### Finding the share of Si replaced by Ga that gives Si4GeSn3 (P-43m) a chosen lattice parameter a

At which share of Si replaced by Ga does the lattice parameter a of Si4GeSn3 (P-43m) reach 5.883 Å, to within 0.001 Å? We answer this with PBEsol calculations in VASP. The set of possible settings is limited to 0, 6.25, 12.5 and 25 %.

At 12.5 %, the first result is 5.895 Å. Too high so far, and with one point the direction is unknown. The run at 25 % gives 5.910 Å. A straight line through the two latest results hits the target at about 2.5 %. The closest setting is 0 %, with a result of 5.883 Å. This result is close enough to 5.883 Å, so we stop here.